At what share of Zr replaced by Hf does the volume per atom of La4Zr3O12 (R-3) come to 13.40 Å³, within 0.01 Å³? The runs below, done with PBEsol in VASP 6.6.1, answer this. I should say that runs are possible at 0, 33.3, 66.7 and 100 % and at nothing in between.

At 0 %, the first calculation gave 13.51 Å³. Next comes 33.3 %, with a result of 13.43 Å³. The reason for this choice is that the first run, at an end of the available settings, gave a value that was too high, which leaves only one side open.

Since the last step helped but didn't go far enough, I continued to 100 %. The result was 13.32 Å³. The linear estimate from the two latest runs is about 51 %. At 66.7 %, the nearest setting available, the result was 13.40 Å³. This result is close enough to 13.40 Å³, so no further runs are needed. The search took four runs in total.